The electronic permittivity of crystals of two elements and the choice of a candidate

This search covers 14 crystals of two elements. The target is an electronic permittivity of 5.17, within 0.30, calculated with PBE+D3 in Quantum ESPRESSO for one candidate at a time. The crystal structures had been relaxed beforehand with a different method, PBEsol. Values of minimum direct gap from prior calculations are available for all candidates:

```
candidate    structure  minimum direct gap (eV)
AgCl         rock salt                      3.2
Mg3P2            P-3m1                      1.8
GaN           wurtzite                      2.0
BAs           wurtzite                      2.2
MgO           wurtzite                      3.5
RbCl         rock salt                      5.1
SiC        zinc blende                      4.6
LuF3             P-3m1                      8.0
Si3N4            Fd-3m                      3.4
SiO2            rutile                      5.4
BN            wurtzite                      8.4
BP            wurtzite                      2.7
Si3N4           P6_3/m                      4.5
KCl          rock salt                      5.3
```

Within crystals of two elements, earlier data show that crystals with a larger minimum direct gap mostly have a lower electronic permittivity. This is used to direct the search. The first candidate is Mg3P2, whose electronic permittivity comes out as 9.17. This is too high, so a crystal with a larger minimum direct gap is taken next: RbCl, whose minimum direct gap is 5.1 eV. It gives 2.36. A linear estimate places the target at a minimum direct gap of about 3.7 eV. Among the remaining candidates, MgO is nearest with 3.5 eV, and its result is 3.01. This is too low, so a crystal with a smaller minimum direct gap is taken next: GaN, whose minimum direct gap is 2.0 eV. It gives 5.76. A straight line through the last two results puts the target at a minimum direct gap of about 2.3 eV. Of the candidates left, BAs comes nearest (2.2 eV), and it gives 9.54. With BAs, the value moved the wrong way, despite the guide. The minimum direct gap does not account for everything, and further candidates are calculated. Since the result is too high, Si3N4 (Fd-3m) is chosen next for its larger minimum direct gap of 3.4 eV. The result is 5.24. This crystal is the one sought, and the search ends here.